Calculations with PBEsol in VASP 6.6.1 were used to find the biaxial strain in the (001) plane at which the mean nearest-neighbour distance of Hf3Ti2Nb2C7 (Imm2) is 2.2126 Å, within 0.0010 Å. There are no runs outside -0.75, 0, +0.75 and +1.5 %, so intermediate settings cannot be checked.

A first run at +0.75 % yields 2.2217 Å. Current result: too high. Stretching a crystal usually moves its atoms apart, so the correction points one way, and −0.75 % is the next run. It gives 2.2023 Å. A straight line through the last two runs hits the target at about +0.05 %. The nearest available setting is 0 %, which gives 2.2125 Å. That is close enough to 2.2126 Å to be within the tolerance, so no further runs are needed.